# SnO2 (rutile): choosing the pressure to reach a target band gap

For SnO2 (rutile), we search for the pressure that brings the band gap to 3.36 eV within 0.03 eV. Each run is an HSE06@PBE calculation in GPAW. Structural relaxation was done beforehand with PBEsol. Only the settings 0, 4, 8 and 12 GPa can be computed, and the search is restricted to these values.

A first run at 0 GPa yields 2.70 eV. Because the first run already sat at the end of the range and came out too low, every remaining setting lies on one side of it. We therefore continued with 4 GPa and obtained 2.93 eV. From the last two runs, a linear estimate gives about 11.5 GPa. At 12 GPa, the nearest available setting, the result is 3.35 eV. The result lies within the tolerance, which completes the search after three runs.